Searching crystals of space group C2 for a wanted band gap

The goal is a band gap of 1.2 eV, within 0.2 eV. The candidates are 10 crystals of space group C2. We compute them one by one using mBJ in VASP. The geometries were fixed in advance. They had been relaxed with PBE. One thing is known in advance: the mean atomic mass. This table gives it for each candidate.

```
candidate	mean atomic mass (u)
Si2SnSe6	72
GePb2O6	65
GeCO4	25
LuScSi2O7	35
SiCO4	17
Hf2GeO6	58
Zr2GeO6	39
TaNbP2	84
GeSnO4	43
Si2GeSnO8	31
```

Earlier results give us a hint for crystals of space group C2. Those with a higher mean atomic mass mostly have a smaller band gap. We let this guide the choice.

1. The first candidate is Hf2GeO6. Its band gap comes out at 7.1 eV.
2. That is too high. So we want a crystal whose mean atomic mass is higher. We take Si2SnSe6, with a mean atomic mass of 72 u. It gives 1.3 eV.

This is close enough to 1.2 eV. So this crystal is the one we wanted.